So here's the problem: for SiGe3O8 (P2/m), what strain along [001] under uniaxial stress gives a transverse strain of 0.23 %, to within 0.05 %? We'll work it out with PBE calculations in VASP. Runs exist for -1.6, -0.8, +0.8 and +1.6 %. Those are the only settings we can pick from.

We start at -1.6 % and get 0.48 %. The value so far is too high. We know that a crystal that is stretched in one direction usually shrinks across it, so the next setting should lie on the side that corrects this. That points to +0.8 %, which gives -0.24 %. If we draw a straight line through the last two runs, it reaches the target at about -0.77 %. The nearest setting we can use is -0.8 %, and that gives 0.24 %. So the result falls within the tolerance, and the search is finished after three runs.